Which of 14 crystals that contain barium has a maximum zone-centre phonon frequency without LO shift of 187.47 cm⁻¹, within 9.00 cm⁻¹? The maximum zone-centre phonon frequency without LO shift is calculated with rev-vdW-DF2 in CP2K for one candidate at a time. Previously calculated mean nearest-neighbour distances of the candidates are as follows.

| candidate | structure | mean nearest-neighbour distance (Å) |
|---|---|---|
| K3BaSe2Cl | P4/mmm | 3.219 |
| BaGe2 | CdI2 type | 2.885 |
| BaLiSb | P-6m2 | 3.076 |
| BaGa2 | P6/mmm | 2.916 |
| BaSe3 | C2/m | 2.856 |
| K3BaSe2Br | P4/mmm | 3.278 |
| BaTe | rock salt | 3.518 |
| BaO | P6_3/mmc | 2.653 |
| BaPbAsI | Pmm2 | 3.063 |
| Cs2BaSnBr2Cl4 | I4/mmm | 3.125 |
| BaLiAs | P-6m2 | 2.902 |
| BaPd2Sb2 | P4/mmm | 2.939 |
| BaLiBi | P-6m2 | 3.143 |
| BaLiP | P-6m2 | 2.827 |

For crystals that contain barium, earlier results indicate that maximum zone-centre phonon frequencies without LO shift mostly fall as mean nearest-neighbour distances rise. Candidates are chosen accordingly.

First candidate: BaPbAsI. Its maximum zone-centre phonon frequency without LO shift is 165.43 cm⁻¹. The value is too low. BaGa2, with a smaller mean nearest-neighbour distance of 2.916 Å, comes next and gives 188.19 cm⁻¹. With a target of 187.47 cm⁻¹, this crystal meets the criterion, and no further crystals are needed.